## Search among crystals with the rock-salt structure for a wanted elastic constant C11

Among 14 crystals with the rock-salt structure, we looked for a crystal with an elastic constant C11 of 409.39 GPa, within 20.00 GPa. Each candidate was calculated separately with MACE-MPA-0 in MACE. We started from the mean nearest-neighbour distance of the candidates, which earlier calculations had already provided, as given below.

| candidate | mean nearest-neighbour distance (Å) |
|---|---|
| TiB | 2.25 |
| SiC | 2.04 |
| GdS | 2.81 |
| PbO | 2.64 |
| GaN | 2.13 |
| GeS | 2.73 |
| InS | 2.83 |
| HfC | 2.33 |
| LaSe | 3.05 |
| InSb | 3.06 |
| RbH | 3.00 |
| VN | 2.03 |
| MgS | 2.61 |
| MgSe | 2.75 |

Previous results for crystals with the rock-salt structure pointed to a lower elastic constant C11 in those with a larger mean nearest-neighbour distance, and this served as the guide for the search.

1. We started with LaSe, which gave 162.27 GPa.
2. The value fell short of the target, so the search turned to a crystal with a smaller mean nearest-neighbour distance, MgS at 2.61 Å. The result was 131.50 GPa.
3. With MgS, the result moved away from the target although the rule of thumb suggested otherwise, so the mean nearest-neighbour distance was not the only factor at work. The search continued. With the result too low, we chose VN, whose mean nearest-neighbour distance of 2.03 Å was smaller. Its calculation gave 496.59 GPa.
4. A linear estimate from the last two results placed the target near a mean nearest-neighbour distance of 2.17 Å. The closest remaining candidate was GaN (2.13 Å), which gave 285.77 GPa.
5. Drawing a straight line through the last two results gave a mean nearest-neighbour distance of about 2.07 Å for the target. We chose SiC, whose mean nearest-neighbour distance of 2.04 Å was nearest among those left, and obtained 426.33 GPa.

This was the crystal we had been looking for, and the search ended there.